Which of 9 crystals that contain ruthenium has a formation energy of 0.074 eV/atom, within 0.010 eV/atom? The formation energy is calculated with LDA in VASP, one candidate at a time.

Known mean atomic mass for all candidates:

| candidate | mean atomic mass (u) |
|---|---|
| Nb3Ru (Fm-3m) | 94.9 |
| CoRuAs (P4/nmm) | 78.3 |
| Al6CuRu (P-6m2) | 40.8 |
| NbRuCN (P-6m2) | 55.0 |
| Ru2AsSe (Pmm2) | 89.0 |
| Y2MnRuO6 (Fm-3m) | 43.0 |
| Al8Cu3Ru (C222) | 42.3 |
| NiRu3Si8 (Cmmm) | 48.9 |
| NiRuGe2 (Pmc2_1) | 76.3 |

Guide for the search: among crystals that contain ruthenium, the mean atomic mass and the formation energy have mostly risen together in earlier results, a higher mean atomic mass going with a higher formation energy.

First candidate: NiRuGe2, formation energy −0.344 eV/atom.

Too low, so next a crystal with a higher mean atomic mass: Ru2AsSe (mean atomic mass 89.0 u), which gives 0.081 eV/atom.

Match found: this is the crystal that was looked for. Search closed.